Calculations with LDA in CP2K 2026.2 are used to determine the biaxial strain in the (001) plane at which TiO2 (P4_2/mnm) has a maximum zone-centre phonon frequency without LO shift of 815.42 cm⁻¹, within 1.00 cm⁻¹. Runs can be carried out at -0.5, 0, +0.5 and +1 %, and at no other settings.

For the first run, at +1 %, the value obtained is 805.85 cm⁻¹.

Because the opening run at the extreme end of the range already produced a value below the target, the search could move in one direction only. At 0 % the result was 824.93 cm⁻¹.

The last two runs, joined by a straight line, point to roughly +0.50 %. Since +0.5 % is the nearest setting available, it is calculated next and gives 815.33 cm⁻¹.

The result is close enough to the target value of 815.42 cm⁻¹, so the search ends after three runs.